Using FLEUR with PBE, we search for the biaxial strain in the (001) plane at which the density of states near the Fermi level of IrRe3 (I4/mmm) equals 0.771 states/eV per atom to within 0.004 states/eV per atom. Before these calculations, the structures were relaxed with a different method, r2SCAN. Calculations can be run only at the settings -2, -1, 0, +1 and +2 %.

At 0 %, the first calculation yields 0.748 states/eV per atom. We are too low so far, but one point alone does not show the direction. A run at -1 % gives 0.733 states/eV per atom. A linear estimate from the last two runs points to about +1.5 %. The nearest setting we can use is +2 %, and it gives 0.816 states/eV per atom. With the target between the results at 0 % and +2 %, the next setting is +1 %, which lies between them. There the value is 0.774 states/eV per atom. This value is close enough to the target, so the search is finished.

All runs described above are summarised in the next table, in the order in which they were made.

```
strain (%)  DOS within 0.2 eV of the Fermi level (states/eV per atom)
0                                                               0.748
-1                                                              0.733
2                                                               0.816
1                                                               0.774
```